With PBE in CP2K, 13 crystals that contain tungsten are calculated one at a time until a minimum direct gap within 0.03 eV of 1.47 eV is found. The structures used here come from an earlier relaxation carried out with PBE+D3(BJ).

The candidates with their known mean atomic mass are as follows.

| candidate | mean atomic mass (u) |
|---|---|
| W3MoSe8 (P-6m2) | 106.60 |
| W2Mo2Te3S5 (Cm) | 91.89 |
| W4Se7S (Cm) | 110.02 |
| WMoTe2Se2 (P3m1) | 115.49 |
| WMoS4 (Pmmn) | 68.01 |
| WMoSe4 (Pmma) | 99.28 |
| WMoTe4 (P-6m2) | 131.70 |
| W3SeS5 (Cm) | 87.87 |
| WMoTeSe3 (Imm2) | 107.38 |
| WMo3Se4S4 (P3m1) | 76.32 |
| WO3 (Cmcm) | 57.96 |
| W2Te3Se (P3m1) | 138.24 |
| W3MoTe3Se5 (Pm) | 118.76 |

For crystals that contain tungsten, previous results show that the minimum direct gap is mostly smaller where the mean atomic mass is higher. The next candidate is chosen with this in mind.

1. The search starts with W3MoSe8, which gives 1.29 eV.
2. This is too low, so a crystal with a lower mean atomic mass is taken next: W2Mo2Te3S5, with 91.89 u. It gives 1.27 eV.
3. The result for W2Mo2Te3S5 moved away from the target, contrary to the working rule, so the mean atomic mass is not all that counts. The search continues. Since the value lies below the target, WMo3Se4S4 is chosen for its lower mean atomic mass of 76.32 u. Its result is 1.33 eV.
4. Too low. Moving to a lower mean atomic mass, the search takes WMoS4, whose mean atomic mass is 68.01 u, and obtains 1.49 eV.

That identifies the crystal in question, and the search stops here.